### The volume per atom across crystals of space group P2_1/m and the crystal closest to a target

Target: a volume per atom of 25.160 Å³, with a tolerance of 0.600 Å³, from a pool of 14 crystals of space group P2_1/m. We calculate candidates one by one with r2SCAN in the unnamed plane-wave code. Here is the mean atomic mass of every candidate, which we know beforehand.

```
candidate   mean atomic mass (u)
Ti2CoNiSi2                    45
TiSnO3                        43
SiGeSn2                       85
CuAg2Sn                       99
NaBiO2                        66
GeSO3                         31
BeGa2O4                       30
InAu2Sb                      158
Si2GeN4                       26
Si3C                          24
ZrPb2                        169
ZrHfSi2                       81
HfTiS4                        59
Ti2NiCu                       54
```

The choice follows a trend seen for crystals of space group P2_1/m. Earlier results show that a higher mean atomic mass mostly comes with a larger volume per atom. For NaBiO2, the first candidate, the volume per atom is 18.122 Å³. Too low, which points to a higher mean atomic mass. CuAg2Sn, at 99 u, gives 17.325 Å³. Against the rule of thumb, CuAg2Sn landed further from the target. The mean atomic mass clearly is not the whole story, so we keep going. Since that is too low, we choose ZrPb2, with a higher mean atomic mass of 169 u, and obtain 25.427 Å³. The search stops with this crystal, since it is the one we were looking for.